The strain along [0001] under uniaxial stress is sought at which SiO2 (P3_221) has a minimum direct gap of 5.977 eV within 0.007 eV. Each run is a PW91 calculation in ABINIT. Structures had been relaxed with PBE before these calculations. Settings other than 0, +1, +2 and +3 % are not available.

First run: +1 %, with 5.955 eV.

Since the result is too low and the direction is not yet known, a second run at 0 % follows, giving 5.978 eV. This meets the target within the tolerance, and no further runs are needed.